Target: shear modulus = 22.3 GPa ± 2.0 GPa. Candidates: 10 crystals of space group C2. Method: SevenNet-l3i5+D3(BJ) in SevenNet 0.13.0, one candidate per run. Values of volume per atom for the candidates, from earlier calculations:

| candidate | volume per atom (Å³) |
|---|---|
| TiGe2O6 | 15.147 |
| SnC3O8 | 9.702 |
| Si2SnO6 | 13.905 |
| SnSiO4 | 17.354 |
| Li2Ga2Se3S | 21.861 |
| GeC3O8 | 9.153 |
| ZnCu2SnSeS3 | 20.340 |
| Ge2SnO6 | 14.690 |
| Si2GePbO8 | 14.881 |
| Ti2GeO6 | 16.467 |

The choice is guided by earlier results for crystals of space group C2, in which a larger volume per atom was mostly accompanied by a lower shear modulus.

Starting with SnSiO4, the calculated shear modulus is 11.9 GPa. The value is below the target, which calls for a smaller volume per atom. TiGe2O6, at 15.147 Å³, gives 15.8 GPa. The result falls short of the target. The next candidate has a smaller volume per atom: Si2SnO6 (13.905 Å³), giving 23.1 GPa. With this result the crystal matches the target of 22.3 GPa within the tolerance, and the search stops.